We look for the share of Nb replaced by Hf at which Nb2C (CdI2 type) has a lattice parameter c of 5.272 Å (to within 0.020 Å), using PET-OMat-S in UPET. Runs can be performed at 0, 33.3, 50, 83.3 and 100 %, but not at any intermediate setting.

Starting at 50 %, we obtain 5.145 Å. That is below the target. A second run, at 0 %, gives 5.016 Å and shows the direction.

Fitting a straight line to the last two runs gives about 99 %. Running at 100 %, the nearest setting, yields 5.323 Å. The last two runs suggest, on a straight line, a setting of about 83 %. We use 83.3 % and get 5.262 Å. This is within the tolerance, so the search ends here after four runs.